# Biaxial strain in the (110) plane as a control on the Drude plasma energy of W (bcc)

To determine the biaxial strain in the (110) plane that gives W (bcc) a Drude plasma energy of 7.56 eV (within 0.01 eV), I performed calculations with PW91 in VASP. Calculations are available only at the following settings: 0, +0.75, +1.5 and +2.25 %.

The first run, at 0 %, gives 7.60 eV. I began at one end of the range of settings, and the result there was too high. All remaining candidates lie on the opposite side, so the second run uses +1.5 %. It gives 7.46 eV.

On a linear estimate from the last two runs, the target lies at about +0.43 %. The next run was therefore at +0.75 %, which is as close as the settings allow, and it gives 7.56 eV. This lies within the tolerance of the target, so I end the search here, after three runs.

The table below lists all the runs described above, in the order in which I made them.

| strain (%) | Drude plasma energy (eV) |
|---|---|
| 0 | 7.60 |
| 1.5 | 7.46 |
| 0.75 | 7.56 |